# Screening crystals of four elements for a crystal with a given band gap

The task is to pick, from 15 crystals of four elements, a crystal with a band gap of 2.64 eV within 0.20 eV. We calculate the band gap with WC in Quantum ESPRESSO, one candidate at a time. All structures were first relaxed with PBEsol and then used as they were. Below we list the mean atomic mass of all candidates, which is already known.

| candidate | structure | mean atomic mass (u) |
|---|---|---|
| BaSrSnO4 | Cmc2_1 | 58.2 |
| Sc3Zn2GaO8 | R-3m | 33.1 |
| Al4B2As5P | Cm | 44.6 |
| Zr2HfTiO8 | P-4m2 | 44.7 |
| TlSbPBr | R3m | 109.3 |
| Zr2HfNbO8 | P-4m2 | 48.5 |
| Zr2TiSn3O9 | Amm2 | 48.7 |
| HfSnPb2O6 | Amm2 | 80.8 |
| Sc2TiSiO7 | Cm | 25.3 |
| SrCaTi2O6 | I-42m | 31.9 |
| Ga2CdGeN4 | I-4 | 47.6 |
| Y2Al3In3N8 | R-3m | 44.7 |
| CuAgPdSn | Pm | 99.1 |
| KGaSiO4 | P6_3 | 28.7 |
| SiGeSn2O8 | C2 | 38.8 |

For crystals of four elements, a higher mean atomic mass mostly goes with a smaller band gap, as earlier results show. We use this to choose among the candidates.

1. A first calculation for Sc2TiSiO7 yields a band gap of 4.13 eV.
2. The result is too high. Following the rule of thumb, we pick Zr2TiSn3O9, which has a higher mean atomic mass of 48.7 u, and obtain 1.94 eV.
3. A linear estimate from the last two results suggests a mean atomic mass near 41.2 u. The closest remaining candidate is SiGeSn2O8, at 38.8 u, which yields 2.66 eV.

This is the crystal that was sought, so the search ends here.